The task is to find which of 14 crystals that contain germanium has an effective hole mass of 0.520 mₑ, within 0.080 mₑ. The effective hole mass is calculated for one candidate at a time with r2SCAN in GPAW.

Earlier calculations give the minimum direct gap of each candidate, listed in the table below.

```
candidate     structure  minimum direct gap (eV)
ZnGeN2           Pna2_1                      2.3
Ge2N2O           Cmc2_1                      3.5
ZnGe2O3            C2/m                      2.5
Si3Ge2Sn           P3m1                      0.5
Si2GeO6            C2/c                      4.6
TiGeSn2O8          Cmm2                      2.6
Cd2Ag4GeSnS8         Pm                      0.9
Si2GeSnO8           P-1                      3.4
GePbC2            P-4m2                      0.6
ZrHf2GeO8          Cmmm                      3.0
Fe2Ge3            P-4c2                      0.3
Si5Ge7P16            P1                      0.5
SiGe3O8            C2/m                      3.1
SiGe               C2/c                      0.9
```

Among crystals that contain germanium, a larger minimum direct gap has mostly gone with a larger effective hole mass in earlier results, and the search uses this to choose the next candidate.

The search begins with GePbC2, whose effective hole mass is 0.132 mₑ. The target lies above this result, so the search continues with Cd2Ag4GeSnS8, which has a larger minimum direct gap of 0.9 eV. It yields 0.452 mₑ. Since this matches 0.520 mₑ within the tolerance, the search ends with this crystal.